For GaN (zinc blende), which shear strain between [110] and [001] gives a minimum direct gap of 3.42 eV, within 0.01 eV? We answer this with calculations in the unnamed plane-wave code, using DD-r2SCANH+SOC. All structures had first been relaxed with r2SCAN, and the calculations were then done on them. A run may be requested at 0, +1.5, +3 and +4.5 %, but not at any other setting.

A first calculation at 0 % yields 3.47 eV. With the first setting already at the limit of the range and its result too high, every remaining candidate lies on one side. Next in line is +3 %, with a result of 3.36 eV.

A straight line through the last two runs reaches the target at about +1.4 %. The nearest available setting is +1.5 %, which gives 3.42 eV. That is close enough to the target to count, and the search ends here.